# Search over pressure for a target lattice parameter b in TiTa2NbO8 (Immm)

For TiTa2NbO8 (Immm), we look for the pressure that gives a lattice parameter b of 6.8490 Å within 0.0030 Å, using MACE-MPA-0 calculations in MACE. The setup permits runs at 0, 2, 4 and 6 GPa. No intermediate or further settings enter the calculation.

Starting at 2 GPa, we find 6.8295 Å. So far the value is too low. We know that pressure usually shortens the lattice parameters. The next run therefore uses 0 GPa and returns 6.8495 Å. This is close enough to the target of 6.8490 Å, and the protocol ends after two runs. We interpolate between the runs and find 6.8490 Å at about 0.05 GPa.